Screening crystals that contain calcium for a wanted density of states near the Fermi level

Goal: among 11 crystals that contain calcium, find one with a density of states near the Fermi level of 0.122 states/eV per atom (tolerance 0.020 states/eV per atom). Each candidate is calculated separately in CP2K at the LDA level. Before these calculations, all structures had been relaxed using PBE. The mean atomic mass, already known, is listed for each candidate:

<table>
<tr><th>candidate</th><th>structure</th><th>mean atomic mass (u)</th></tr>
<tr><td>CaSi2</td><td>CdI2 type</td><td>32.08</td></tr>
<tr><td>CaMnPb2</td><td>I4/mmm</td><td>127.35</td></tr>
<tr><td>Ca2AgSi</td><td>Amm2</td><td>54.03</td></tr>
<tr><td>CaAl2SiPb</td><td>P3m1</td><td>65.87</td></tr>
<tr><td>Ca2VSbO6</td><td>I4/m</td><td>34.89</td></tr>
<tr><td>CaMnSi</td><td>P4/nmm</td><td>41.03</td></tr>
<tr><td>CaAl2Si2</td><td>P-3m1</td><td>30.04</td></tr>
<tr><td>Ca2CuSbO4</td><td>P4/mmm</td><td>41.18</td></tr>
<tr><td>CaNi2Si2</td><td>I4/mmm</td><td>42.73</td></tr>
<tr><td>CaMnBi2</td><td>P4/nmm</td><td>128.24</td></tr>
<tr><td>Ca2SnPb3Sb2</td><td>P-4m2</td><td>133.00</td></tr>
</table>

Choice of candidate uses a trend from earlier results: among crystals that contain calcium, those with a higher mean atomic mass mostly have a higher density of states near the Fermi level.

Beginning with Ca2VSbO6 gives 0.487 states/eV per atom.

To bring the value down, CaAl2Si2 is chosen (mean atomic mass 30.04 u, lower). Result: 0.134 states/eV per atom.

This is the crystal that was looked for, so the search stops here.